**A crystal with a chosen band gap among crystals of space group Pa-3**

I ask which of 10 crystals of space group Pa-3 has a band gap of 1.53 eV, within 0.30 eV, and calculate the band gap for one candidate at a time with HSEsol in VASP 6.6.1. The structures used here had been relaxed beforehand with PBEsol, not with the method of the calculations themselves.

The mean atomic mass of each candidate is already known and is listed below.

```
candidate,mean atomic mass (u)
PdTe2,121
AlSb,74
ReTe2,147
SiSe2,62
MgF2,21
ZnSe2,74
SiO2,20
WTe2,146
RuS2,55
SiS2,31
```

For crystals of space group Pa-3, earlier results show that a smaller band gap mostly comes with a higher mean atomic mass. This guides my choice among the candidates.

The first candidate is SiO2, and its band gap comes out as 6.33 eV. Too high. I therefore pick AlSb, whose mean atomic mass is higher at 74 u, and obtain 0.52 eV. From the last two results, a straight line points to a mean atomic mass of about 65 u. I take SiSe2, whose mean atomic mass of 62 u is the closest remaining, and get 0.00 eV. The result for SiSe2 moved away from the target, against the rule of thumb, so mean atomic mass is not all that counts. I continue the search. To bring the value up I take RuS2, whose mean atomic mass of 55 u is lower. It yields 1.48 eV. With this result the crystal matches the target, and I stop.